We look for the thickness of a film with (110) faces at which the ionisation energy of InAs (zinc blende) reaches 5.039 eV within 0.010 eV, and answer this with PBEsol+D3(BJ) calculations in GPAW. The calculations start from crystal structures relaxed with PBEsol. Only the settings 4.3, 6.5, 8.6 and 10.8 Å are open to calculation.

The search begins at 6.5 Å, where the result is 4.865 eV. Since the result is too low and one run does not fix the direction, a second run follows at 8.6 Å. It gives 4.858 eV. We reverse direction and run at 4.3 Å, since the last step leads away from the target. This yields 5.034 eV. With this value inside the tolerance, no further run is needed.